Here the shear strain between [001] and [110] is varied until the maximum zone-centre phonon frequency without LO shift of ZrN (rock salt) comes to 510.20 cm⁻¹, allowing 0.40 cm⁻¹ either way. Each run is an HSE06 calculation in the unnamed code. Runs can be set up at 0, +2.25, +4.5 and +6.75 %, but not at any setting other than these.

At +4.5 % the result is 511.93 cm⁻¹. Too high so far. To see which way the value moves, a second run at +6.75 % is needed, and it gives 514.02 cm⁻¹. A linear estimate based on the last two runs suggests +2.6 %. The closest setting is +2.25 %, and the calculation there gives 510.22 cm⁻¹. That is within tolerance of the target, so the search stops here.